**Finding the wanted density among crystals that contain oxygen**

We search 13 crystals that contain oxygen for a density of 3.2 g/cm³, with a tolerance of 0.2 g/cm³. Candidates are calculated one by one using HSE06 in the unnamed code. The mean atomic mass of every candidate is already known and is listed below.

```
candidate,mean atomic mass (u)
Ca2Ti2S5O (Fmm2),35.2
Zr3SnO8 (I-42m),43.4
BaCaTi2O6 (Pmm2),36.9
LuWO4 (Cmmm),70.5
CeSnO4 (P4/nmm),53.8
Zn2CdO3 (Cmc2_1),48.5
BaGeO3 (cubic perovskite),51.6
NaLi3C2O6 (P-3m1),13.7
SnSiO4 (F-43m),35.1
CdSbO3 (R3),56.4
Ti2AlAuO6 (P4/mmm),41.6
LuScB2O6 (R-3),33.8
Na2CO3 (P6_3/mmc),17.7
```

Earlier results for crystals that contain oxygen show that those with a higher mean atomic mass mostly have a higher density. This guides the choice of the next candidate. For SnSiO4, the first candidate, the calculation gives 2.6 g/cm³. We need a higher value and therefore a higher mean atomic mass. The next candidate, BaCaTi2O6 (36.9 u), yields 5.0 g/cm³. This is too high, so the next candidate has a lower mean atomic mass: Ca2Ti2S5O, with 35.2 u. It gives 3.2 g/cm³. This crystal is the one that was looked for, and the search ends.